Finding the pressure at which AlIn2AsP2 (P3m1) has a desired band gap

Calculations with PBE in VASP were used to locate the pressure at which the band gap of AlIn2AsP2 (P3m1) came to 0.992 eV, within 0.009 eV. Only the settings 0, 0.5, 1 and 2 GPa were available for the calculations.

A first calculation was performed at 0 GPa and yielded 0.818 eV. An extreme setting was used first, and its result was too low. This left settings on one side only. Of these, 0.5 GPa was calculated next, with a result of 0.864 eV.

Drawing a straight line through the last two points gave an estimate of about 1.89 GPa. The nearest available setting was 2 GPa, which gave 0.996 eV. With this value within the tolerance, the search ended.

The runs described above were made in the order shown below.

```
pressure (GPa),band gap (eV)
0,0.818
0.5,0.864
2,0.996
```